At which share of Ti replaced by Mo does HfTiN2 (P-6m2) have a density of 12.136 g/cm³? A deviation of up to 0.090 g/cm³ is accepted. The search uses LDA calculations run in VASP. No runs can be made at settings other than 0, 33.3, 66.7 and 100 %.

At 0 %, the first run gives 10.402 g/cm³. Run 1 used the outermost setting. The value was below the target. Settings past this end do not exist. The search therefore continues inward with 66.7 %. This run gives 11.608 g/cm³.

The last two results define a straight line. It meets the target near 96 %. The next run is at 100 %, the nearest available setting, and gives 12.123 g/cm³. The target of 12.136 g/cm³ is met within the tolerance. The search stops here.